The question is at which strain along [100] under uniaxial stress the density of ZrTiCN (P4/mmm) reaches 5.996 g/cm³, to within 0.006 g/cm³. We answer it by calculation with SevenNet-0 in SevenNet. We should keep in mind that runs can only be made at the following settings: -1.5, 0, +1.5 and +3 %.

The first calculation is done at 0 %. It gives 5.957 g/cm³. The value so far is too low. Since stretching a crystal usually lowers its density, the next setting should lie on the side this indicates, and so we take -1.5 %, which gives 5.996 g/cm³. The value at -1.5 %, 5.996 g/cm³, meets the target of 5.996 g/cm³, so we stop after two runs.